For GaN (wurtzite), the lattice parameter c is to be brought to 5.1440 Å, within 0.0060 Å, by varying the pressure. Calculations with Stillinger-Weber in LAMMPS supply the values. The accessible settings are limited to 0, 4, 8 and 16 GPa.

At 0 GPa, the starting point, the result is 5.2102 Å. It is established that pressure usually shortens the lattice parameters. With the value so far too high, the search continues at 4 GPa. The result is 5.1773 Å. A straight line through the last two runs reaches the target at about 8.0 GPa. The nearest available setting is 8 GPa, which gives 5.1462 Å. This meets the tolerance. The search is complete.